Among 9 crystals of three elements, one with a minimum direct gap of 2.065 eV, within 0.100 eV, is sought. Calculations with HSE06@PBE in GPAW are run one candidate at a time. Before these calculations, the structures had been relaxed with r2SCAN. For each candidate, the known mean atomic mass is shown in the table.

```json
[
  {"candidate": "AlGa3Sb4", "structure": "Cm", "mean atomic mass (u)": 90},
  {"candidate": "Mg3Zn5O8", "structure": "Pm", "mean atomic mass (u)": 33},
  {"candidate": "YNbO4", "structure": "P2/c", "mean atomic mass (u)": 41},
  {"candidate": "Rb2PbCl6", "structure": "Fm-3m", "mean atomic mass (u)": 66},
  {"candidate": "Tl3AsS3", "structure": "R3m", "mean atomic mass (u)": 112},
  {"candidate": "Cs4Au6S5", "structure": "P31m", "mean atomic mass (u)": 125},
  {"candidate": "ZnAl2S4", "structure": "I-4", "mean atomic mass (u)": 35},
  {"candidate": "Mg2SnS3", "structure": "P-3m1", "mean atomic mass (u)": 44},
  {"candidate": "AlGa2As3", "structure": "Cm", "mean atomic mass (u)": 65}
]
```

For crystals of three elements, earlier results link the mean atomic mass and the minimum direct gap. A higher mean atomic mass mostly means a smaller minimum direct gap. The choice of candidates follows this rule.

For AlGa2As3, the first candidate, the calculated minimum direct gap is 1.520 eV. The value falls short of the target. Mg2SnS3, whose mean atomic mass is lower at 44 u, is calculated next. It gives 2.106 eV. This is the crystal we were looking for. No more candidates are needed.